The ionisation energy of films that contain selenium: selection of a crystal with the wanted value

Which of 13 films that contain selenium has an ionisation energy of 5.63 eV, within 0.05 eV? Candidates are calculated one after another with PBE in Quantum ESPRESSO. For each candidate, the band gap from previous calculations is shown in the table below.

| candidate | crystal structure | film | band gap (eV) |
|---|---|---|---|
| CaSe(001) | rock salt | 8.9 Å | 2.3 |
| Mg3Zn3Se5S(010) | Cm | 18.5 Å | 2.0 |
| Sn2Pb3Se3S2(11-20) | R-3m | 8.6 Å | 1.0 |
| In2SeS(100) | Pmn2_1 | 4.1 Å | 1.1 |
| AlCuSe2(110) | I-42d | 10.0 Å | 1.2 |
| Zn4BeSe5(100) | I-4m2 | 5.9 Å | 1.8 |
| LaSbSe2O(100) | P4/nmm | 4.1 Å | 1.1 |
| ZnCd3Te2Se2(010) | Cm | 6.6 Å | 1.5 |
| Pb3SeS2(100) | C2/m | 12.9 Å | 1.0 |
| Cd2TeSe(11-20) | P3m1 | 9.1 Å | 1.5 |
| Y2Al2SeO5(11-20) | – | 11 Å, Se at the surface | 2.8 |
| Pb5Te2Se3(100) | C2/m | 19.4 Å | 0.6 |
| Zn3Se2S(10-10) | P6_3mc | 6.9 Å | 1.9 |

The choice is guided by a trend seen in earlier results for films that contain selenium: the band gap and the ionisation energy mostly rise together.

For LaSbSe2O(100), the first candidate, the ionisation energy comes out as 5.57 eV. Too low. A larger band gap is chosen next, that of ZnCd3Te2Se2(010) (1.5 eV), which yields 5.45 eV. The result for ZnCd3Te2Se2(010) moved away from the target, against the rule of thumb, so the band gap is not all that counts. The search is continued. Since the value is too low, Zn4BeSe5(100) is calculated next for its larger band gap of 1.8 eV. The result is 5.66 eV. The crystal sought is thus identified after three runs.